Among 10 crystals that contain indium, we search for one whose minimum direct gap equals 1.8 eV to within 0.1 eV. Each candidate is calculated in turn with WC in FLEUR. The crystal structures entering these calculations had been relaxed with PBE+D3(BJ) in a prior step.

For every candidate, the mean atomic mass is known in advance and is given in the following table.

```
candidate	structure	mean atomic mass (u)
GaInSeS	R3m	73.9
Ga3InSe3S	P3m1	74.1
InS	P6_3/mmc	73.4
InSe	P-6m2	96.9
GaIn3Se3S	P3m1	85.4
GaInS2	P6_3mc	62.2
InAuCl4	C2/m	75.6
InSe	R3m	96.9
In4Se3S	P3m1	91.0
InAgCl4	C2/m	60.7
```

Earlier results give a useful pointer here: among crystals that contain indium, those with a higher mean atomic mass tend, in most cases, to have a smaller minimum direct gap.

1. The first candidate is InSe (P-6m2), and its minimum direct gap comes out as 0.2 eV.
2. As the value is too low, the next candidate should have a lower mean atomic mass. For InAgCl4, with 60.7 u, the calculation gives 1.8 eV.

That crystal meets the target within the tolerance, so the search concludes here, having taken two runs.